Which biaxial strain in the (001) plane gives Si3CO8 (C2) an in-plane stress of -1.711 GPa, within 0.200 GPa? Each run is a PBEsol calculation in the unnamed plane-wave code. The available settings are -1.5, -0.75, +0.75 and +1.5 %, and no runs can be made at other values.

The first run, at +0.75 %, gives 0.731 GPa. The last result is too high, and more stretching needs more tensile stress. The next run therefore uses -1.5 % and gives -1.586 GPa. This meets the target within the tolerance, and no further runs are needed.